At which share of Sn replaced by Si does the longitudinal speed of sound of SnO2 (rutile) come to 7.1 km/s, within 0.2 km/s? PBEsol calculations in VASP were used to find out. No runs could be made outside the settings 25, 50, 75 and 100 %.

At 75 %, the initial run yielded 9.4 km/s. Too high. A further run at 50 % was made to establish the direction and returned 7.7 km/s.

Moving further in the same direction, a run at 25 % yielded 7.1 km/s. That value lay within the tolerance, and the search was closed.